# Searching among crystals that contain caesium for a target band gap

To find the crystal among 14 crystals that contain caesium whose band gap is 6.366 eV, within 0.200 eV, the candidates were calculated one by one with GPAW at the TASK level. The geometries were not relaxed as part of these calculations, but had been relaxed beforehand with r2SCAN. The following table gives the mean atomic mass of each candidate, which was known before the search.

| candidate | structure | mean atomic mass (u) |
|---|---|---|
| CsPbI3 | Pnma | 144 |
| Cs2MnTe2 | Ibam | 115 |
| CsPbBr3 | cubic perovskite | 116 |
| CsI | CsCl type | 130 |
| CsYHgSe3 | Cmcm | 110 |
| Cs3TeF | Pm-3m | 109 |
| Cs2NaYCl6 | Fm-3m | 59 |
| Cs2NaYBr6 | Fm-3m | 86 |
| CsPbI3 | Cmcm | 144 |
| Cs2NaYF6 | Fm-3m | 49 |
| Cs3Sb | P6_3/mmc | 130 |
| CsCaBr3 | cubic perovskite | 83 |
| CsPbI3 | P4/mbm | 144 |
| Cs2AgBiBr6 | Fm-3m | 106 |

For crystals that contain caesium, earlier results indicate that a higher mean atomic mass usually goes together with a smaller band gap. This helped in deciding which candidate to try.

The search begins with CsPbI3 (P4/mbm), for which the calculation gives 2.547 eV.

The value is below the target, so the search moves to a candidate with a lower mean atomic mass. This is Cs2NaYBr6, whose mean atomic mass is 86 u, and it gives 5.763 eV.

The last two results give a straight line that reaches the target at a mean atomic mass of roughly 75 u, and CsCaBr3, whose mean atomic mass of 83 u is nearest among those left, gives 6.523 eV.

That is within the tolerance, which identifies this crystal as the one being searched for.